The biaxial strain in its plane at which the film height of SnSeS (single layer) reaches 2.99 Å, within 0.01 Å, was sought by calculations at the CHGNet 0.3.0 level with the chgnet package. Only the settings -2, -1, 0, +1 and +2 % can be used for the runs.

The starting point was +2 %, for which 2.94 Å was found. A value below the target was obtained in the first run, which used a setting at one end of the range. The search is therefore continued on the one remaining side, with +1 %. The result is 3.00 Å. The tolerance is met, and the search is concluded with two runs in total.